Target: a volume per atom of 35.2 Å³ for Cs2AgBiBr6 (Fm-3m), within 0.4 Å³. Setting: share of Br replaced by I. Method: PBEsol in VASP 6.6.1. For this, the options are 0, 33.3, 66.7, 83.3 and 100 %, with nothing outside that list.

We start at 100 %, which gives 42.5 Å³. Run one used an extreme setting, and its value was too high. That leaves settings on one side only, and 83.3 % comes next, giving 41.2 Å³. A linear estimate from the last two runs points to about 6 %. The closest setting we can use is 0 %, and it gives 35.0 Å³. That is within tolerance of the target, so the search stops here after three runs.

The table that follows gathers the runs described above, listed in the order they were made.

```
share replaced (%),volume per atom (Å³)
100,42.5
83.3,41.2
0,35.0
```